This section looks for a crystal among 11 crystals of space group P3m1 that contain sulfur whose effective electron mass is 0.47 mₑ, give or take 0.02 mₑ. Candidates are calculated one by one with r2SCAN in GPAW 26.7.0. The structures used here come from a prior relaxation with PBE+D3(BJ).

The table below summarizes what earlier calculations give for the minimum direct gap of each candidate.

| candidate | minimum direct gap (eV) |
|---|---|
| Ga2In2Se3S | 1.0 |
| In4SeS3 | 1.1 |
| W2Mo2SeS7 | 1.1 |
| HfSeS | 1.9 |
| Ga4In4Se7S | 0.9 |
| Al4SeS3 | 2.7 |
| ZrHf3Se4S4 | 1.0 |
| Ga4SeS3 | 1.9 |
| Ga3InS4 | 1.7 |
| Al3Ga5S8 | 2.5 |
| W2Se3S | 1.4 |

Earlier work on crystals of space group P3m1 that contain sulfur suggests a helpful rule for them: where the minimum direct gap is larger, the effective electron mass is mostly larger as well. This guides the choice.

First up is Al4SeS3, which gives 0.51 mₑ. The last result is too high, which points to a crystal with a smaller minimum direct gap. For Al3Ga5S8, with 2.5 eV, we get 0.69 mₑ. The outcome for Al3Ga5S8 runs against the rule of thumb, so the minimum direct gap cannot be all that matters. We proceed with the remaining candidates. With the result above the target, we try Ga4SeS3, whose minimum direct gap of 1.9 eV is smaller. Its result is 0.54 mₑ. The last two results, joined by a straight line, suggest a minimum direct gap of about 1.6 eV. The closest remaining match is Ga3InS4, with 1.7 eV, giving 0.55 mₑ. Against the rule of thumb, the result for Ga3InS4 moved away from the target, so the minimum direct gap is clearly not all that counts. The search continues. Since the result is above the target, the next candidate should have a smaller minimum direct gap. We pick W2Se3S (1.4 eV), which gives 0.47 mₑ. It therefore matches the target of 0.47 mₑ, and the search is complete.